Matching a wanted formation energy within crystals that contain bismuth

Which of 16 crystals that contain bismuth has a formation energy of -1.073 eV/atom, within 0.100 eV/atom? I worked through them one at a time with r2SCAN+rVV10 calculations in the unnamed code.

Earlier calculations give the volume per atom of each candidate, listed in the table below.

```
candidate   structure  volume per atom (Å³)
GeBiSbS4          R3m                 23.94
Y2Bi2PCl         P3m1                 29.01
TaPb2BiO6        Amm2                 16.39
LiMoBiO6         Imma                 15.68
Ba2TaBiO6        Amm2                 16.59
SrBi2O6         P-31m                 15.78
In2Ag3BiO6       C2/m                 15.64
GeBi2Te2S2      I-4m2                 29.41
GeBiSbTe4         R3m                 31.85
Ga3GeBiTe7       P3m1                 28.66
Y3BiSe2O4        Amm2                 17.58
Ge2Bi2Te5       P-3m1                 31.33
GeBi4Te7        P-3m1                 33.47
Bi4TeSO4         Cmmm                 18.86
Ba2TaBiO6       Fm-3m                 15.78
Y2Bi2NCl         P3m1                 24.54
```

Earlier results for crystals that contain bismuth suggest that the formation energy is mostly higher when the volume per atom is larger. That guided my choice.

I started with Ba2TaBiO6 (Fm-3m), which gives -2.821 eV/atom. The value is too low, so Ga3GeBiTe7 is tried next for its larger volume per atom of 28.66 Å³. It gives -0.184 eV/atom. The straight line through the last two points hits the target around a volume per atom of 24.32 Å³. Y2Bi2NCl is closest among the rest, with 24.54 Å³, and gives -0.903 eV/atom. Linearly, the last two results point to a volume per atom of about 23.57 Å³. The nearest remaining crystal is GeBiSbS4 with 23.94 Å³. It comes out at -0.324 eV/atom. That result for GeBiSbS4 goes against the trend, so the volume per atom alone doesn't decide it. I continued from this point. With the value too high, the next candidate is Bi4TeSO4, with a smaller volume per atom (18.86 Å³). It yields -1.053 eV/atom. So this is the crystal I was looking for.